Which of the 14 films that contain tellurium reaches an electron affinity of 3.4 eV, within 0.1 eV? We answer this by calculating candidates one at a time with PBEsol in GPAW. We did not relax the structures with the same method. They had been relaxed with PBE before these calculations. Previous calculations supply the band gap of each candidate. They are summarised in the following table.

| candidate | crystal structure | film | band gap (eV) |
|---|---|---|---|
| InCuTe2(110) | I-42d | 4.5 Å | 0.91 |
| GeSnTeSe(11-20) | R3m | 19.1 Å | 0.48 |
| HgZnTe2(11-20) | P3m1 | 9.0 Å | 1.21 |
| CaHfTeO2(100) | I4mm | 7.6 Å | 1.04 |
| MgCd3Te2Se2(11-20) | P3m1 | 4.5 Å | 2.50 |
| ZnCdHgTe3(010) | – | 9 Å, Te at the surface | 1.09 |
| GeSnSb2Te5(010) | Cm | 12.4 Å | 0.58 |
| TeO2(010) | P2_12_12_1 | 10.2 Å | 2.75 |
| Cd3TeSeS(010) | Imm2 | 8.9 Å | 1.10 |
| Cd3Hg3Te2Se4(11-20) | – | 7 Å, Se at the surface | 0.77 |
| SnPbTeSe(11-20) | R3m | 4.5 Å | 1.19 |
| Zn4TeSe2S(11-20) | P3m1 | 8.2 Å | 1.88 |
| Cd2TeSe(110) | – | 9 Å, Se at the surface | 1.06 |
| Cd2TeS(110) | – | 9 Å, S at the surface | 0.90 |

Among films that contain tellurium, a larger band gap has mostly gone together with a smaller electron affinity in earlier results. That trend helps decide which candidate to try next.

For the first candidate, Zn4TeSe2S(11-20), the result is 3.8 eV. Since the value is too high, we picked MgCd3Te2Se2(11-20), which has a larger band gap of 2.50 eV. The result is 3.3 eV. This crystal meets the target within the tolerance, so no further candidates were needed after two runs.